We sought, among 8 crystals that contain calcium, a crystal with an effective electron mass of 0.309 mₑ, within 0.020 mₑ. The effective electron mass was calculated for one candidate at a time with PBEsol in GPAW. All calculations used structures that had been relaxed beforehand with PBE. Earlier calculations provide the band gap for every candidate. These values are collected in the following table.

```
candidate	structure	band gap (eV)
Ca2SiCO6	R32	3.66
Ca2SnPbO6	Pmm2	0.35
Ca4SnPbO8	P2/m	1.90
BaCaYPO6	F-43m	4.26
Ba2CaCl6	I4/mmm	4.46
BaCaYTaO6	F-43m	3.30
CaSO4	Pmn2_1	5.59
Ca2ZrPbO6	P4/mmm	1.86
```

Among crystals that contain calcium, a larger band gap has in earlier results mostly gone with a larger effective electron mass. The selection of candidates was guided accordingly. We began with Ca4SnPbO8, obtaining an effective electron mass of 0.407 mₑ. Since the result is too high, a candidate with a smaller band gap was selected, namely Ca2ZrPbO6 (1.86 eV), which gives 0.315 mₑ. The search thus ends with this crystal, whose value agrees with the target of 0.309 mₑ within the tolerance.